A screen of crystals that contain chlorine for a chosen density of states near the Fermi level

Which of 9 crystals that contain chlorine has a density of states near the Fermi level of 0.129 states/eV per atom, within 0.010 states/eV per atom? We calculate the density of states near the Fermi level with PW91 in SIESTA, one candidate at a time.

The table lists the volume per atom for each candidate. These values come from earlier calculations.

| candidate | volume per atom (Å³) |
|---|---|
| Sc2PCl3 (P4/mmm) | 22.9 |
| WClO2 (P4/mmm) | 17.8 |
| Ta2Cl (C2/m) | 18.2 |
| BaZrPCl (R3m) | 25.8 |
| BaHfPCl (R3m) | 25.5 |
| MgCuPCl (Pmm2) | 22.7 |
| ZnCdAsCl (P-6m2) | 25.8 |
| Hg2AsCl (R3m) | 29.3 |
| CsHgCl3 (cubic perovskite) | 31.2 |

Earlier results for crystals that contain chlorine show that a larger volume per atom mostly goes with a lower density of states near the Fermi level. This guides the choice.

The first candidate is Ta2Cl. Its density of states near the Fermi level comes out at 0.663 states/eV per atom.

Since the result is too high, we choose a crystal with a larger volume per atom. This is CsHgCl3, at 31.2 Å³. Its result is 0.037 states/eV per atom.

From a straight line through the two most recent points, a volume per atom of about 29.3 Å³ is expected to meet the target. Among those left, Hg2AsCl (29.3 Å³) is nearest, and its result is 0.134 states/eV per atom.

This is the crystal we wanted. It took three runs.